At which biaxial strain in the (0001) plane does Zn3Te2Se (P3m1) have a volume per atom of 26.68 Å³, to within 0.07 Å³? Calculations with PBEsol in VASP are used to answer this. Runs are possible only at the following settings: -2, -1, 0, +1 and +2 %.

The search begins at -2 %, which gives 25.35 Å³. So far the result is too low. It is known that stretching a crystal usually gives it more volume. Following this, the search moves to -1 % and obtains 25.72 Å³. The linear estimate through the last two points is about +1.6 %. At +2 %, the nearest setting available, the result is 26.83 Å³. Since -1 % and +2 % bracket the target, +1 % is tried next and gives 26.46 Å³. Neither +1 % nor +2 % is close enough, although these neighbouring settings give results on either side of 26.68 Å³. Of the two, +2 % is closer, at 26.83 Å³. A linear estimate between them reaches the target at roughly +1.6 %.